Which of these 9 crystals of three elements has a minimum direct gap of 2.696 eV, within 0.100 eV? I answered this with PBE0 calculations in PySCF, one candidate after another. The geometries come from an earlier relaxation with PBE.

The candidates and their mean atomic masses, which are already known:

```
candidate                  mean atomic mass (u)
TlPbI3 (cubic perovskite)                   158
InB3N4 (P-43m)                               25
GaAlAs2 (P3m1)                               62
AlBSb2 (P-4m2)                               70
BaTiO3 (cubic perovskite)                    47
In3SbP2 (I-4m2)                              88
Cd2SeS (P3m1)                                84
TiPtSi (half-Heusler)                        90
GaAlN2 (P-4m2)                               31
```

I rely on a trend seen in earlier results for crystals of three elements: those with a higher mean atomic mass mostly have a smaller minimum direct gap. I start with TiPtSi, which gives 3.403 eV. That is too high, so I take a crystal with a higher mean atomic mass: TlPbI3, with 158 u. It gives 2.629 eV. So this is the one, found after two runs.